This exercise finds the pressure giving NaCNO (R3m) an effective hole mass of 2.009 mₑ, within 0.030 mₑ. All runs are PBEsol calculations in Quantum ESPRESSO 7.5. Only the settings 0, 2.5, 5 and 7.5 GPa are available for runs.

The search begins at 0 GPa, with a result of 2.442 mₑ. The first result, taken at an end of the range, was too high. This leaves only one direction open. Running with 5 GPa gives 2.026 mₑ. The value is close enough to the target, so the search ends after two runs.